We ask at which thickness of a hydrogen-capped film with (11-20) faces the electron affinity of Ge3Sn (P3m1) reaches 3.64 eV, within 0.04 eV, and answer with PBEsol calculations in the unnamed plane-wave code. Runs are available at 4.2, 6.2, 8.3 and 10.4 Å and at no other setting.

A first calculation at 4.2 Å gives 2.86 eV. With the first run at an end setting already too low, the search continues in the one direction left open. It tries 6.2 Å and obtains 3.23 eV. The last step goes the right way but not far enough, so we continue to 8.3 Å. It gives 3.52 eV. The change points the right way but falls short. We go on to 10.4 Å and obtain 3.64 eV. The value is close enough to the target, so the search concludes after four runs.